Question: at what pressure does the lattice parameter a of BiFeO3 (R3c) reach 5.5964 Å, within 0.0040 Å? I answered this with PBE calculations in Quantum ESPRESSO 7.5. The setting can only take the values 0, 2, 4 and 8 GPa.

Starting at 0 GPa gives 5.6188 Å.

The value so far is too high. Since pressure usually shortens the lattice parameters, the next setting to try is 4 GPa, which gives 5.5738 Å.

A straight-line estimate through the last two runs gives about 2.0 GPa. Running the nearest setting, 2 GPa, yields 5.5951 Å.

That is close enough to 5.5964 Å to be within the tolerance, so no further runs are needed.